The task is to identify which of 8 crystals of three elements has a band gap of 0.4 eV, within 0.1 eV. The band gap is calculated for one candidate at a time with MS-PBEl in VASP 6.6.1. The calculations were performed on structures that had been relaxed beforehand with HSE06. The mean atomic masses of the candidates are known beforehand and are tabulated below.

| candidate | mean atomic mass (u) |
|---|---|
| GaAgTe2 (I-42d) | 108.2 |
| BaNiO2 (Cmcm) | 57.0 |
| MgZnTe2 (I-42d) | 86.2 |
| ZnGeP2 (I-42d) | 50.0 |
| CdCN2 (R-3m) | 38.1 |
| InCuTe2 (I-42d) | 108.4 |
| HgCN2 (R-3m) | 60.2 |
| CuBSe2 (I-42d) | 58.1 |

Earlier results for crystals of three elements show that those with a higher mean atomic mass mostly have a smaller band gap. This guides the choice of the next candidate.

Starting with HgCN2, the calculation yields a band gap of 0.8 eV. With the result too high, a candidate with a higher mean atomic mass is selected, namely MgZnTe2 at 86.2 u. It yields 2.2 eV. The result for MgZnTe2 moved away from the target, contrary to the rule of thumb. This indicates that the mean atomic mass is not the sole factor. The search continues. Since the result exceeds the target, the next candidate should have a higher mean atomic mass. This is InCuTe2 (108.4 u), which gives 0.2 eV. Drawing a straight line through the two most recent results gives a mean atomic mass of roughly 106.2 u. Among those left, GaAgTe2 (108.2 u) is nearest and yields 0.4 eV. This is the crystal that was sought, and the search ends.